The aim was to find the biaxial strain in the (0001) plane at which the volume per atom of Ru (hcp) reached 14.56 Å³, within 0.02 Å³. This was determined by calculations with GFN1-xTB in tblite 0.8.0. No settings other than 0, +0.75, +1.5 and +2.25 % could be used for the runs.

At 0 %, the initial calculation yielded 14.07 Å³. The current value was too low, and because stretching a crystal usually gives it more volume, the search turned to the side this implied. At +0.75 % the result was 14.23 Å³. A linear estimate put the target at approximately +2.30 %. The closest setting that could be used was +2.25 %, where the result was 14.56 Å³. This met the target of 14.56 Å³ within the tolerance, and no further runs were made.

Every run mentioned above appears in the following table, arranged in the order of execution.

```
strain (%),volume per atom (Å³)
0,14.07
0.75,14.23
2.25,14.56
```